# Screening of films with (100) faces for a target electron affinity

Which of 11 films with (100) faces has an electron affinity of 4.3 eV, within 0.1 eV, is determined by calculating the electron affinity for one candidate at a time with PBE in Quantum ESPRESSO.

The table below lists the band gap of each candidate, taken from earlier calculations.

```
candidate	crystal structure	film	band gap (eV)
In3Sb2As(100)	I-4m2	6.9 Å	0.3
MgH2(100)	rutile	11.3 Å	3.3
Ba4In2Te2S5(100)	P4/mbm	4.2 Å	1.6
PdPtS2(100)	–	9 Å, S at the surface	0.2
CaH2(100)	Pnma	8.9 Å	3.2
Ga2O3(100)	–	12 Å, Ga at the surface	2.0
Pb5TeS4(100)	C2/m	12.4 Å	0.8
Zn5TeS4(100)	I-4m2	4.0 Å	1.7
LaAl2BiO6(100)	I-42m	10.7 Å	2.6
GaIn2As2P(100)	I-4m2	8.4 Å	0.9
Zn3Te2S(100)	I-4m2	4.2 Å	1.8
```

A trend is known from earlier results for films with (100) faces: a larger band gap mostly goes with a smaller electron affinity. It is applied here to guide the choice.

The search starts with Zn3Te2S(100), which gives 3.4 eV. With the result too low, GaIn2As2P(100) is calculated next, as its band gap of 0.9 eV is smaller. The value obtained is 4.1 eV. A straight-line estimate through the last two results gives a band gap of about 0.6 eV. The nearest remaining candidate, Pb5TeS4(100) at 0.8 eV, yields 3.8 eV. A step away from the target is seen for Pb5TeS4(100), against the rule of thumb. The band gap is thus not all that matters. The search is resumed. As the last value lies below the target, PdPtS2(100), with a smaller band gap of 0.2 eV, follows. It yields 5.2 eV. By linear estimate, the target corresponds to a band gap of about 0.6 eV. The next candidate is therefore In3Sb2As(100), whose band gap is 0.3 eV. It gives 4.3 eV. This is the crystal that was looked for. The search is concluded after five runs.